The target is a volume per atom of 10.03 Å³ for Fe (hcp), within 0.01 Å³. The setting to vary is biaxial strain in the (0001) plane. Each run uses PBEsol in Quantum ESPRESSO 7.5. The settings at which a calculation may be performed are restricted to 0, +0.5, +1 and +1.5 %.

The first result is 9.80 Å³. It comes from the run at 0 %. So far the result was too low. It is known that stretching a crystal usually gives it more volume. That pointed to +1 % as the next setting. The run gave 9.95 Å³.

The last two runs give a straight line. That line hits the target at roughly +1.53 %. So the next run is at +1.5 %. It yields 10.02 Å³. The target is 10.03 Å³, and this is within the tolerance. We stop here.